For Nb2VN3 (P-6m2), the biaxial strain in the (0001) plane that brings the volume per atom to 10.77 Å³ within 0.03 Å³ was sought through calculations with r2SCAN in VASP. Calculations can be performed only at the following settings: 0, +1.2, +2.4 and +3.6 %.

A first run was made at 0 % and gave 10.14 Å³. Because stretching a crystal usually gives it more volume, a value that is too low indicates on which side the next setting should lie. Accordingly, +2.4 % was tried, with a result of 10.55 Å³.

A straight line through the last two runs reaches the target at about +3.7 %. The nearest available setting, +3.6 %, gave 10.77 Å³. As this falls within the tolerance, no further settings were examined.